# A search among crystals of three elements for a given minimum direct gap

Which of 16 crystals of three elements has a minimum direct gap of 2.85 eV, within 0.20 eV? The minimum direct gap is calculated for one candidate at a time with PBE in VASP. The geometries come from an earlier relaxation with r2SCAN. The mean atomic mass of each candidate is listed below. These values are already known.

```
candidate  structure  mean atomic mass (u)
AlGa4As5        Imm2                  68.0
CaAu2O4       I4_1/a                  71.1
TaNbO5          Cmmm                  50.6
WPbO4         I4_1/a                  75.8
SiGeO4        P2_1/c                  27.5
TiTl2F6        P-3m1                  63.4
SiGeO4          Fmmm                  27.5
SiGeO4          P2_1                  27.5
RbBiO2          R-3m                  81.6
ZnIn2Se4        Aem2                  87.3
Si3GeO8         P312                  23.7
Sc2GaN3       Cmc2_1                  33.6
GaInP2        Pmn2_1                  61.6
SiCO4           P2_1                  17.3
Zr3SiO8       P4/mmm                  35.8
ZrSiO4      I4_1/amd                  30.6
```

In crystals of three elements, mean atomic mass and minimum direct gap mostly move in opposite directions, according to earlier results. So a higher mean atomic mass points to a smaller minimum direct gap. This guides the choice.

The search starts with TiTl2F6, whose minimum direct gap is 3.82 eV. The result lies above the target. Next is WPbO4, with a higher mean atomic mass of 75.8 u. It gives 3.31 eV. A linear estimate from the last two results gives a mean atomic mass of about 87.0 u. The nearest remaining candidate is ZnIn2Se4, with 87.3 u. Its result is 0.97 eV. Joining the last two results with a straight line gives a target mean atomic mass of about 78.1 u. Next is RbBiO2, the closest left at 81.6 u. It gives 1.66 eV. Nothing was found in four runs. By the search rule and the results so far, the mean atomic mass of the wanted crystal lies between 75.8 u and 81.6 u. No candidate left to try falls there. The closest was WPbO4's, 3.31 eV.